Among 8 crystals of space group Cm that contain nitrogen, the aim was to find one with a formation energy of -0.5227 eV/atom, within 0.0300 eV/atom. Each candidate was calculated separately with PBEsol in VASP.

Earlier calculations had given the volume per atom for each candidate, as shown in the following table.

```
candidate    volume per atom (Å³)
Al3Ga4P3N4                  14.34
AlGa3SbPN2                  17.25
Sc2Al3BN6                   10.69
YSc3Ga2N6                   13.39
Al3Ga2P4N                   17.90
CrMoN3F3                    14.31
NaLiSi4N6                   10.24
ZrHf5AlGaN2                 16.28
```

Among crystals of space group Cm that contain nitrogen, a larger volume per atom had mostly come with a higher formation energy in earlier results, so this trend was followed when picking candidates. The search began with Al3Ga4P3N4. Its formation energy came out as -0.5953 eV/atom. Since the result was below the target, I moved to a larger volume per atom and took ZrHf5AlGaN2 (16.28 Å³). This gave -1.1100 eV/atom. Contrary to the rule of thumb, the result for ZrHf5AlGaN2 was further from the target. So the volume per atom was not all that counted, and I carried on with the search. Because the result was too low, the search turned to a larger volume per atom. Al3Ga2P4N, with a volume per atom of 17.90 Å³, gave -0.5400 eV/atom. The result was within the tolerance, so this crystal was the one looked for.